The task was to find a crystal with a shear modulus of 13.8 GPa, within 0.5 GPa, among 9 crystals that contain sodium. Calculations used SevenNet-l3i5 in SevenNet, one crystal after another. Earlier calculations gave the volume per atom of each candidate. The table lists them.

\begin{tabular}{lrr}
\hline
candidate & structure & volume per atom (Å³) \\
\hline
Na7InO4 & Cmmm & 17.459 \\
Na2PbO2 & I4/mmm & 16.321 \\
NaLaRu2O6 & P4/mmm & 12.429 \\
Na4ZnTe2Cl2 & I4/mmm & 27.702 \\
Na4MgCdCl8 & P2/m & 23.823 \\
Na2HIO & Pnma & 25.225 \\
K2NaSbS4 & I-42m & 28.152 \\
Na4SiGeS4O2 & Cm & 21.263 \\
NaReO4 & I4\_1/a & 14.898 \\
\hline
\end{tabular}

Earlier results for crystals that contain sodium showed a pattern. Those with a larger volume per atom mostly had a lower shear modulus. This guided the choice. Na4ZnTe2Cl2 was calculated first. The shear modulus was 10.0 GPa. Below the target. A crystal with a smaller volume per atom was needed. We took Na4MgCdCl8 (23.823 Å³), which gave 10.1 GPa. That was too low. So a crystal with a smaller volume per atom came next: Na4SiGeS4O2, with 21.263 Å³. It gave 13.6 GPa. This crystal met the target of 13.8 GPa. The search ended.